The question was which of 13 crystals of space group I4/mcm reaches a maximum zone-centre phonon frequency without LO shift of 183.41 cm⁻¹ within 10.00 cm⁻¹, and we answered it by calculating one candidate at a time with PET-OMat-S in UPET. Earlier calculations provide the bulk modulus for the candidates, as summarised in the table.

```
candidate	bulk modulus (GPa)
CoMo2	243
Mn2P	124
CrCdF4	84
CuSi2	105
Ta2Ag	190
In2Ni	57
Fe5GeB2	171
Mg2Ni	61
Al3Mo5	185
Th2Cu	65
La3In4Cl	50
VMo4Si2Ge	219
CuIr2	243
```

For crystals of space group I4/mcm, earlier results show a higher maximum zone-centre phonon frequency without LO shift mostly where the bulk modulus is higher, so this trend guides the search.

1. For CuIr2, the first candidate, the maximum zone-centre phonon frequency without LO shift is 435.30 cm⁻¹.
2. Too high, so a lower bulk modulus was needed next. CuSi2, with a bulk modulus of 105 GPa, yields 303.53 cm⁻¹.
3. This is too high, so we turned to a crystal with a lower bulk modulus: In2Ni, whose bulk modulus is 57 GPa, gives 193.01 cm⁻¹.

That is close enough to the target, 183.41 cm⁻¹, and the search ends with this crystal after three runs.